Effect of strain along [100] under uniaxial stress on the volume per atom of Si7C (Pm)

At which strain along [100] under uniaxial stress does the volume per atom of Si7C (Pm) equal 16.86 Å³, within 0.03 Å³? The question is answered by r2SCAN calculations in GPAW. No settings other than -4.5, -3, -1.5 and 0 % are accessible to calculation.

At 0 %, the first run yields 17.39 Å³. At this stage the result was too high. It is known that stretching a crystal usually gives it more volume. Accordingly, the search moved to -3 %, where the calculated value was 17.02 Å³. A straight line through the last two runs reaches the target at about -4.3 %. The nearest available setting, -4.5 %, gives 16.84 Å³. This result lies within the tolerance, and the search ended.